**Screening films that contain zinc for a particular ionisation energy**

Calculations with HSE06@PBE in GPAW are used to identify which of 13 films that contain zinc reaches an ionisation energy of 6.358 eV, within 0.060 eV. The candidates are treated one at a time. All structures entered the calculations already relaxed, the relaxation having been done with r2SCAN.

Earlier calculations provide the band gap of each candidate, as listed below.

| candidate | crystal structure | film | band gap (eV) |
|---|---|---|---|
| MgZn2Se3(010) | Imm2 | 12.2 Å | 2.945 |
| Zn3SeS2(11-20) | P3m1 | 3.9 Å | 3.826 |
| ZnSnO3(0001) | R-3 | 18.7 Å | 3.527 |
| Mg2Zn4Te3S3(010) | Cm | 18.5 Å | 2.167 |
| Zn5HgTe6(010) | Cm | 13.0 Å | 2.030 |
| MgZn2Te3(100) | Imm2 | 8.7 Å | 2.869 |
| ZnCd2TeSe2(11-20) | P3m1 | 6.6 Å | 2.275 |
| Mg3ZnCd2Te6(010) | Cm | 6.8 Å | 2.612 |
| ZnHgS2(11-20) | R3m | 4.0 Å | 2.869 |
| Zn2TeSe(11-20) | P3m1 | 4.2 Å | 3.597 |
| ZnS(001) | P4_2/mnm | 7.6 Å | 3.763 |
| CaZn2P2(10-11) | P-3m1 | 9.2 Å | 1.820 |
| ZnSe(110) | zinc blende | 12.0 Å | 2.682 |

Earlier results for films that contain zinc show that those with a larger band gap mostly also have a higher ionisation energy, and this guides the choice among the candidates. The first calculation, for Zn5HgTe6(010), yields 5.534 eV. The result falls short of the target, and the search turns to a larger band gap. The choice is MgZn2Te3(100), at 2.869 eV, which yields 5.895 eV. The last result lies below the target, which points to a crystal with a larger band gap. Zn2TeSe(11-20), at 3.597 eV, produces 6.399 eV. This crystal is therefore the one sought, and the search ends here.